Using SCAN in VASP 6.6.1, we look for the pressure that brings the volume per atom of PbZrO3 (cubic perovskite) to 14.186 Å³, within 0.030 Å³. Any answer must be taken from the settings that can actually be run, which are 0, 2, 4, 6 and 8 GPa.

We start at 0 GPa, which gives 14.343 Å³.

The current value is too high. It is known that pressure lowers the volume per atom, so 2 GPa is the sensible next step. The run at 2 GPa gives 14.180 Å³.

That is within the tolerance, and the search is complete.

If we interpolate between the runs, exactly 14.186 Å³ corresponds to about 1.93 GPa.